### Matching a required minimum direct gap within crystals of space group P3m1

Goal: among 10 crystals of space group P3m1, find one with a minimum direct gap of 3.80 eV within 0.08 eV. The minimum direct gap is computed with GLLB-SC in GPAW for one candidate after another. Structural relaxation was done separately, with PBEsol, before the calculations reported here.

I start from the mean atomic mass, which is available for all candidates:

<table>
<tr><th>candidate</th><th>mean atomic mass (u)</th></tr>
<tr><td>Zn3Se2S</td><td>64</td></tr>
<tr><td>AlGa2N3</td><td>35</td></tr>
<tr><td>Al2GaAsP2</td><td>43</td></tr>
<tr><td>ZnCd7S8</td><td>69</td></tr>
<tr><td>MgZnTeSe</td><td>74</td></tr>
<tr><td>MgZn3Se2S2</td><td>55</td></tr>
<tr><td>Zn3Hg3SeS5</td><td>86</td></tr>
<tr><td>Al4GaInAs6</td><td>62</td></tr>
<tr><td>ZnBeCd4Te4Se2</td><td>99</td></tr>
<tr><td>Zn3HgS4</td><td>66</td></tr>
</table>

Earlier results for crystals of space group P3m1 show that those with a higher mean atomic mass mostly have a smaller minimum direct gap. This relation guides the choice among the candidates.

First run: ZnCd7S8, giving 2.49 eV. The value lies below the target, which points to a lower mean atomic mass. The next candidate is Al2GaAsP2, with 43 u, and it yields 2.68 eV. That is too low, so the next candidate should have a lower mean atomic mass. I chose AlGa2N3, whose mean atomic mass is 35 u. It gives 3.84 eV. That is within tolerance of the target, so this is the crystal the search was for.